This page records a search for the pressure that brings the minimum direct gap of ZnCd2S3 (Imm2) to 2.410 eV (tolerance 0.010 eV), using HSE06@PBE as implemented in GPAW. Structural relaxation was carried out beforehand with PBE, and the resulting structures were used without further change. Runs can be carried out at 0, 1.5, 3 and 6 GPa and at no other settings.

Starting at 0 GPa, the calculation returns 2.163 eV.

The value from the first run, taken at an end of the range, was too low. Since the search cannot go further in that direction, it proceeds to 3 GPa, where the value is 2.303 eV.

From a linear estimate based on the last two runs, about 5.3 GPa is expected to give the target. The calculation is therefore run at 6 GPa and returns 2.416 eV.

This agrees with the target of 2.410 eV within the tolerance, and the search ends after three runs.